We now seek, among 11 crystals that contain iron, a crystal with a Debye temperature of 414 K, allowing 9 K. The Debye temperature is obtained with PET-OMAD-S in UPET for one candidate after another.

For each candidate, the mean nearest-neighbour distance is already known from previous calculations, and the table below gathers them.

| candidate | mean nearest-neighbour distance (Å) |
|---|---|
| Sr2FeH6 (Fm-3m) | 1.8259 |
| FeAsS (P2_1/c) | 2.2255 |
| Ti4Fe3Re (Im-3m) | 2.5707 |
| ZrFe2Si2 (I4/mmm) | 2.3606 |
| FeSe2 (Pa-3) | 2.3560 |
| Nb2Fe2SbAs (P-4m2) | 2.4916 |
| VAlFe2 (Heusler) | 2.4421 |
| Nb2FeRuSb2 (P-4m2) | 2.5821 |
| CaFe2As2 (I4/mmm) | 2.4519 |
| FeSeS (Pmn2_1) | 2.2408 |
| NbVFe2Sb2 (P-4m2) | 2.5133 |

The choice is guided by what earlier results show for crystals that contain iron: a larger mean nearest-neighbour distance usually comes with a lower Debye temperature.

First we calculate NbVFe2Sb2, which gives 333 K.

To bring the value up, we move to a smaller mean nearest-neighbour distance and take FeSe2, at 2.3560 Å. The calculation gives 494 K.

Joining the last two results by a straight line, we expect the target at a mean nearest-neighbour distance of about 2.4342 Å. Among those left, VAlFe2 (2.4421 Å) is nearest and gives 635 K.

Against expectation, VAlFe2 ends up further from the target. The mean nearest-neighbour distance is a guide, not a law, and the search continues. To bring the value down, we move to a larger mean nearest-neighbour distance and take Nb2Fe2SbAs, at 2.4916 Å. The calculation gives 402 K.

The two latest results, taken on a straight line, point to a mean nearest-neighbour distance of roughly 2.4891 Å. We choose CaFe2As2, whose mean nearest-neighbour distance of 2.4519 Å is the nearest remaining, and obtain 411 K.

This crystal satisfies the search, which ends here after five runs.